### Worked problem: a target density of states near the Fermi level among crystals that contain scandium

The task is to find, among 14 crystals that contain scandium, one with a density of states near the Fermi level of 0.226 states/eV per atom within 0.030 states/eV per atom. Each candidate is calculated in turn with LDA in the unnamed plane-wave code. For all candidates, the mean atomic mass is given below:

\begin{tabular}{lr}
\hline
candidate & mean atomic mass (u) \\
\hline
ScCuAsCl (R3m) & 54.72 \\
ScV2CoH6 (Amm2) & 21.18 \\
SrSc2NbO6 (R32) & 36.64 \\
Sc2InCo (P4/mmm) & 65.92 \\
Sc2AlCo (P4/mmm) & 43.96 \\
MgSc4Al2Cd (R-3m) & 46.31 \\
ScN (rock salt) & 29.48 \\
ScPdSn (half-Heusler) & 90.03 \\
ScC (rock salt) & 28.48 \\
Sc2Te2Se (I-4m2) & 84.82 \\
ScTiO3 (R-3c) & 28.16 \\
Sc2GaCo (P4/mmm) & 54.64 \\
Sc2CoSn (P4/mmm) & 66.89 \\
Sc2GaP3 (P-6m2) & 42.09 \\
\hline
\end{tabular}

Since earlier results for crystals that contain scandium mostly pair a higher mean atomic mass with a higher density of states near the Fermi level, this trend directs the search.

Candidate one, ScPdSn, has a density of states near the Fermi level of 0.946 states/eV per atom. To bring the value down, ScN is taken next, since its mean atomic mass is lower (29.48 u). The result is 0.035 states/eV per atom. From the last two results, a linear estimate points to a mean atomic mass of about 42.17 u. Of the remaining crystals, Sc2GaP3, at 42.09 u, is nearest. It gives 0.245 states/eV per atom. Since this result meets the target within the tolerance, this crystal is the answer.